Worked example: choosing from crystals that contain lanthanum by volume per atom

Which of 14 crystals that contain lanthanum has a volume per atom of 15.68 Å³, to within 0.50 Å³? The volume per atom is calculated with SevenNet-l3i5+D3(BJ) in SevenNet 0.13.0, one candidate at a time.

We start from the following table, which gives the known mean atomic mass of each candidate.

\begin{tabular}{lr}
\hline
candidate & mean atomic mass (u) \\
\hline
LaMgScO4 (I4mm) & 39 \\
BaSrLaRuO6 (R3) & 56 \\
LaScCdO4 (I4mm) & 51 \\
NaLaS2 (I4\_1/amd) & 57 \\
LaMgAlO4 (Aem2) & 36 \\
LaLuO3 (P3m1) & 72 \\
La2Lu2N3F3 (Pm) & 73 \\
Na2La2Zr3O10 (I4/mmm) & 45 \\
LaAlO3 (Imma) & 43 \\
LaScO3 (P3m1) & 46 \\
LaYTa2O8 (P2) & 60 \\
LaY2AlO6 (R3) & 44 \\
LaScTa2O8 (I-4) & 56 \\
LaBiSe2O (P4/nmm) & 104 \\
\hline
\end{tabular}

For crystals that contain lanthanum, earlier results indicate that the volume per atom is mostly larger where the mean atomic mass is higher. We let this steer the search. For the first candidate, Na2La2Zr3O10, we obtain a volume per atom of 14.80 Å³. To bring the value up, we move to LaScCdO4, whose mean atomic mass of 51 u is higher. Its result is 14.68 Å³. This result for LaScCdO4 runs against the rule of thumb, showing that other things besides the mean atomic mass matter. The search continues. Since the value is too low, we choose BaSrLaRuO6, with a higher mean atomic mass of 56 u, and obtain 15.38 Å³. This crystal is therefore the one we wanted, found after three runs.